The goal is a crystal with a band gap of 5.0 eV. A deviation of up to 0.2 eV is accepted. There are 9 crystals of four elements to choose from. We calculate them one by one with r2SCAN+rVV10 in the unnamed code. The table below gives the formation energy of every candidate. These values come from earlier calculations.

```
candidate   structure  formation energy (eV/atom)
Ba2TaGaO6       Fm-3m                       -3.09
YSc2In2N5        Imm2                       -1.27
ZrHfPb2O6      P4/mmm                       -2.74
TiNi4SiO8       F-43m                       -2.07
HfSn3Se2S6       C2/m                       -0.81
As4Te4SeS        P2/m                       -0.05
Y2ZrSiO7           Cm                       -3.62
YPbPI2          P-6m2                       -0.76
RuW3CN3          P3m1                       -0.06
```

Earlier results for crystals of four elements show that those with a higher formation energy mostly have a smaller band gap. This guides the choice of candidate.

As4Te4SeS is calculated first. It gives 0.7 eV.

This lies below the target. We therefore try Ba2TaGaO6, whose formation energy is lower, at -3.09 eV/atom. Its result is 4.5 eV.

The last two results suggest, on a straight line, a formation energy of about -3.49 eV/atom. So Y2ZrSiO7 comes next, with -3.62 eV/atom. It gives 5.1 eV.

This is the crystal that was sought.